Among 12 crystals of three elements, we look for a shear modulus of 46.70 GPa, allowing a tolerance of 5.00 GPa. The shear modulus is computed with PET-OMat-S in UPET, one candidate at a time.

Values of the volume per atom are already available for all candidates from earlier calculations and are summarized in the following table.

| candidate | structure | volume per atom (Å³) |
|---|---|---|
| In2TeS | R-3m | 26.9 |
| MoSiGe | I4mm | 14.4 |
| Pd4SiGe3 | Pm | 16.2 |
| ZrAgGe2 | P4/nmm | 18.4 |
| Ta4VC5 | Immm | 10.9 |
| AlIn3N4 | P-43m | 14.5 |
| AlIn3Pd2 | Cmmm | 21.4 |
| RbCdBr3 | cubic perovskite | 34.8 |
| Ti3TaC2 | P6_3/mmc | 13.0 |
| Ni3IrRu4 | Fmm2 | 12.9 |
| Pt2WSi3 | Pmc2_1 | 15.1 |
| Al2FeNi5 | I4/mmm | 11.4 |

The choice of the next candidate follows a tendency seen in earlier results for crystals of three elements, where a larger volume per atom mostly goes with a lower shear modulus.

Starting with In2TeS, we obtain a shear modulus of 12.73 GPa. The value falls short of the target, so we turn to a smaller volume per atom and calculate AlIn3Pd2 (21.4 Å³), which yields 16.98 GPa. The result lies below the target. Moving to a smaller volume per atom, we calculate ZrAgGe2 (volume per atom 18.4 Å³) and find 48.57 GPa. The search thus ends with this crystal, which meets the target within the tolerance.